Finding the biaxial strain in the (0001) plane that gives Ag2BrCl (R-3m) a target density

To find the biaxial strain in the (0001) plane that brings the density of Ag2BrCl (R-3m) to 5.928 g/cm³ (within 0.010 g/cm³), I ran a series of PET-OMat-S calculations in UPET. For this I'm restricted to runs at -3, -1.5, 0, +1.5 and +3 %.

At +1.5 % the first calculation gives 5.811 g/cm³.

The result so far is too low, and stretching a crystal usually lowers its density. That points to -1.5 %, and the run there gave 5.924 g/cm³.

That falls inside the tolerance, and the search took two runs in total.